# Screening crystals that contain antimony for a target mean nearest-neighbour distance

Which of 12 crystals that contain antimony has a mean nearest-neighbour distance of 2.513 Å, within 0.040 Å? The mean nearest-neighbour distance is calculated for one candidate at a time with MACE-MPA-0+D3(BJ) in MACE. Known values of mean atomic mass for the candidates are listed in the following table.

```
candidate    structure  mean atomic mass (u)
CaSbAsO6          P312                  37.0
InSb3Te4Se2         Cm                 114.8
Sb4TeSe4O           Cm                  94.7
BiSbTe3           C2/m                 142.7
Ga4Sb2AsP           Pm                  78.5
In4SbAs2P         P3m1                  95.2
Al4Sb2AsP           Cm                  57.2
In4SbAsP2        P-42m                  89.7
ZrSb2H2O6        P-3m1                  39.3
Sb2Te2Se            Pm                 115.5
In3SbAs2            Pm                 102.7
In2SbP           P-4m2                  95.6
```

Previous calculations on crystals that contain antimony show that a larger mean nearest-neighbour distance is mostly found together with a higher mean atomic mass. The next candidate is chosen with this in mind. The first result, for Sb2Te2Se, is 2.945 Å. The last value being too high, Ga4Sb2AsP follows, with a lower mean atomic mass of 78.5 u. It returns 2.461 Å. A straight line through the last two results puts the target at a mean atomic mass of about 82.5 u. Of the remaining candidates, In4SbAsP2 comes closest (89.7 u), and it gives 2.620 Å. The search is concluded without success. On the evidence so far, and following the rule that directed the search, a mean atomic mass between 78.5 u and 89.7 u would be required. No candidate yet untried lies in that interval. The result nearest to it was 2.461 Å, obtained for Ga4Sb2AsP.